# Search over thickness of a film with (110) faces for a target ionisation energy in GaAs (zinc blende)

We asked at which thickness of a film with (110) faces the ionisation energy of GaAs (zinc blende) reaches 5.59 eV, to within 0.02 eV, and answered this with HSE06@PBE calculations in GPAW. The geometries entering these calculations come from a prior relaxation with PBEsol. Runs could be performed only at 4, 8, 12.1 and 16.1 Å.

At 12.1 Å, the first calculation yields 5.26 eV. This lies below the target. To learn in which direction the value changes, a second run was made at 8 Å, giving 5.31 eV.

The last step went in the right direction but not far enough, so the next run goes further, to 4 Å. It gives 5.59 eV. That result lies within the tolerance, so the search stops after three runs.